Which of 12 crystals with the rock-salt structure has a longitudinal speed of sound of 3.725 km/s, within 0.100 km/s? We calculated the longitudinal speed of sound with PET-OMat-S in UPET, one candidate at a time.

Earlier calculations provide the mean nearest-neighbour distance for all candidates, as summarised below.

```
candidate,mean nearest-neighbour distance (Å)
GeS,2.719
SiSn,2.830
YO,2.406
CsF,3.059
MnTe,2.881
GeSb,2.915
YAs,2.915
HfC,2.322
CoH,1.849
BeSe,2.461
AlS,2.605
CdO,2.392
```

Earlier results for crystals with the rock-salt structure show that those with a larger mean nearest-neighbour distance mostly have a lower longitudinal speed of sound. This trend was used to guide the choice among the candidates.

For CoH, the first candidate, the calculation yields 6.800 km/s. The value lies above the target. The next candidate, GeS, has a larger mean nearest-neighbour distance of 2.719 Å and gives 5.126 km/s. As the result exceeds the target, we turned to a crystal with a larger mean nearest-neighbour distance, namely CsF (3.059 Å), which yields 2.794 km/s. To raise the result, we selected a crystal with a smaller mean nearest-neighbour distance: SiSn, at 2.830 Å. Its calculation yields 3.653 km/s. With the tolerance met, this crystal is identified as the one sought.